For Si2Ge (C2/c), the thickness of a hydrogen-capped film with (001) faces is sought at which the minimum direct gap equals 0.729 eV to within 0.030 eV. The calculations use AM05 in SIESTA. Structural relaxation had been carried out earlier with PBE, not with the method of these calculations. Runs can be carried out at the following settings only: 6.5, 9.7, 12.9 and 16.2 Å.

The first run, at 6.5 Å, gives 1.220 eV. Since the first run was made at an extreme setting and returned a value that was too high, the search can continue in one direction only. The next run used 12.9 Å and gave 0.742 eV. This is within the tolerance, and the search ends here.